# Finding the biaxial strain in the (001) plane that gives Sr2CaRuO6 (I4/m) a set density

At which biaxial strain in the (001) plane does Sr2CaRuO6 (I4/m) reach a density of 5.22 g/cm³, within 0.01 g/cm³? r2SCAN calculations in the unnamed code answer this. Runs can be made at -2.4, -1.6, -0.8 and 0 % only.

The run at 0 % comes out at 5.06 g/cm³.

The value is too low. Since stretching a crystal usually lowers its density, the next setting is -0.8 %, which gives 5.11 g/cm³.

A straight line through the last two runs reaches the target near -2.56 %. The nearest available setting, -2.4 %, gives 5.22 g/cm³.

The result is close enough to 5.22 g/cm³, so the search is complete after three runs.